# Screening crystals that contain indium for a target transverse speed of sound

Which of 15 crystals that contain indium has a transverse speed of sound of 2.47 km/s, within 0.10 km/s? We calculate the transverse speed of sound one candidate at a time with PET-OMAD-S in UPET 0.3.1. Earlier calculations provide the following mean nearest-neighbour distances for the candidates.

```
candidate	mean nearest-neighbour distance (Å)
Li6InAuS4 (R-3)	2.38
Al8In2Sb5P5 (Cm)	2.47
Y2ScAlGaIn3N8 (Cm)	2.25
YSc4InN6 (C2/m)	2.22
YIn2N3 (Immm)	2.33
NaInO2 (R-3m)	2.27
AlGaIn4As2P4 (Cm)	2.45
CsInS2 (R-3m)	2.85
Sc2AlIn5 (I4/mmm)	3.10
GaInS3 (R32)	2.48
HfInAu (half-Heusler)	2.77
InAg3Au3Sn (P3m1)	2.91
KIn6Ag4 (P-6m2)	2.90
Ga3In2SbAs4 (R3m)	2.51
Y2ScInN4 (Cm)	2.30
```

In earlier results for crystals that contain indium, candidates with a larger mean nearest-neighbour distance were mostly those with a lower transverse speed of sound. This informs which one we try next.

Our first calculation, for InAg3Au3Sn, yields 1.20 km/s. Since the value falls short, we try GaInS3, whose mean nearest-neighbour distance is smaller at 2.48 Å. It gives 2.44 km/s. The search ends here, since this crystal is the one that matches 2.47 km/s.